Among 11 crystals that contain tellurium, we calculate the transverse speed of sound of one candidate at a time with MACE-MPA-0 in MACE, looking for one within 0.020 km/s of 1.547 km/s.

Previous calculations provide a starting point: the mean nearest-neighbour distance of each candidate, shown here.

| candidate | structure | mean nearest-neighbour distance (Å) |
|---|---|---|
| AgInTe2 | P-4m2 | 2.8197 |
| MgZnCdTeSe2 | Cmc2_1 | 2.5968 |
| Be4TeS7 | F-43m | 2.1300 |
| Zn3CdTe2SeS | Pmm2 | 2.5267 |
| Cd2TeSe | R3m | 2.7464 |
| BeSnTeC | I2_12_12_1 | 2.1399 |
| CdTe | zinc blende | 2.8811 |
| HfWTe2Se2 | P2/m | 2.6643 |
| ZnCoTe2 | P3m1 | 2.5526 |
| Zn12Te10SeS | P1 | 2.5794 |
| Sn3Te2S | I4/mmm | 2.9994 |

Among crystals that contain tellurium, a larger mean nearest-neighbour distance has mostly gone together with a lower transverse speed of sound in earlier results. That helps decide which candidate to try.

The first candidate is BeSnTeC, with a transverse speed of sound of 1.855 km/s.

The result is above the target, so we turn to a crystal with a larger mean nearest-neighbour distance, namely Zn3CdTe2SeS (2.5267 Å), which gives 1.968 km/s.

Contrary to the rule of thumb, Zn3CdTe2SeS takes us further from the target. The mean nearest-neighbour distance is clearly not the whole story, but the search continues. To bring the value down I go to a larger mean nearest-neighbour distance: AgInTe2 at 2.8197 Å gives 1.356 km/s.

A linear estimate from the last two results points to a mean nearest-neighbour distance near 2.7283 Å. Of those still untested, Cd2TeSe is closest at 2.7464 Å, and it comes out at 1.553 km/s.

So this is the crystal we set out to find, and it took four runs to get there.